# Which of the crystals that contain carbon meets a maximum zone-centre phonon frequency without LO shift target

Aim: among 9 crystals that contain carbon, find one with a maximum zone-centre phonon frequency without LO shift of 724.6 cm⁻¹, within 10.0 cm⁻¹. Candidates are calculated one by one with PET-OMat-S in UPET. Mean nearest-neighbour distance of each candidate, from earlier calculations:

```
candidate,structure,mean nearest-neighbour distance (Å)
GeSn3C2,P6_3mc,2.290
NbGaGeC,P3m1,2.188
Ni7CuC2,P4/mmm,2.013
Zr2Si3Sn2C3,R3m,2.204
ZrC,rock salt,2.355
Ta4WC5,Immm,2.222
Si4Sn3C9,P3m1,1.859
Zr4Ta2CN5,P3m1,2.282
TiMoC,P3m1,2.116
```

For crystals that contain carbon, mean nearest-neighbour distance and maximum zone-centre phonon frequency without LO shift have mostly moved in opposite directions in earlier results: a larger mean nearest-neighbour distance, a lower maximum zone-centre phonon frequency without LO shift. Candidates are picked accordingly. For ZrC, calculated first, the result is 359.7 cm⁻¹. A smaller mean nearest-neighbour distance should raise the result. Candidate TiMoC (2.116 Å) gives 682.7 cm⁻¹. Being below the target, this result points to a crystal with a smaller mean nearest-neighbour distance. Ni7CuC2, whose mean nearest-neighbour distance is 2.013 Å, gives 725.2 cm⁻¹. This crystal is the one sought. Search complete.